Crystals of space group P4/mmm: screening for a target formation energy

This report follows a search among 9 crystals of space group P4/mmm. The target is a formation energy of -0.97 eV/atom within 0.10 eV/atom, and we calculate each candidate with PBEsol in VASP.

The table below lists the mean atomic mass of each candidate, which is already known.

| candidate | mean atomic mass (u) |
|---|---|
| Ba2ZrHfO6 | 64.04 |
| MgZnAg6 | 92.11 |
| SrCa2PbO | 78.20 |
| MnCo2Ni2W5 | 120.94 |
| BaMgSn2O6 | 49.50 |
| FeHgPb2O4 | 91.85 |
| Ti2VSi | 43.69 |
| GaTlSb2 | 129.41 |
| Ba2TaSbO6 | 67.34 |

Among crystals of space group P4/mmm, a higher mean atomic mass mostly goes with a higher formation energy, according to earlier results. The search uses this to pick candidates. For SrCa2PbO, the first candidate, we get -1.58 eV/atom. To bring the value up, we take MgZnAg6, a crystal with a higher mean atomic mass of 92.11 u. The result is -0.11 eV/atom. A linear estimate from the last two results suggests a mean atomic mass of roughly 83.97 u. The closest remaining candidate is FeHgPb2O4, with 91.85 u, whose calculation yielded -0.96 eV/atom. The result identifies this crystal as the one sought, which completes the search.